Screening crystals that contain copper by maximum zone-centre phonon frequency without LO shift

Among 11 crystals that contain copper, we look for one with a maximum zone-centre phonon frequency without LO shift of 483 cm⁻¹ within 10 cm⁻¹, calculating the maximum zone-centre phonon frequency without LO shift with r2SCAN in the unnamed plane-wave code for one candidate at a time.

Earlier calculations give the mean nearest-neighbour distance of each candidate, as the following table lists.

| candidate | mean nearest-neighbour distance (Å) |
|---|---|
| Be2InCuS4 (I-42m) | 2.206 |
| Cu3SbSe4 (I-42m) | 2.426 |
| Al3NiCu (P3m1) | 2.426 |
| ZnCu2SiSeS3 (Cm) | 2.228 |
| Cu5Sn (R32) | 2.603 |
| CuPdO2 (R-3m) | 1.959 |
| CuIr2W (P4/mmm) | 2.653 |
| Cu2SnTe3 (Imm2) | 2.610 |
| CuBiS2 (Pnma) | 2.367 |
| ScGaCu2S4 (I-42m) | 2.314 |
| AlCu2Au (Heusler) | 2.611 |

The choice follows a trend from earlier results for crystals that contain copper: where the mean nearest-neighbour distance is larger, the maximum zone-centre phonon frequency without LO shift is mostly lower.

We begin with Cu5Sn, which gives 232 cm⁻¹. We continue with ZnCu2SiSeS3, whose mean nearest-neighbour distance is smaller at 2.228 Å, because the last result is too low. This yields 489 cm⁻¹. With this value within the tolerance, the search has found its crystal after two runs.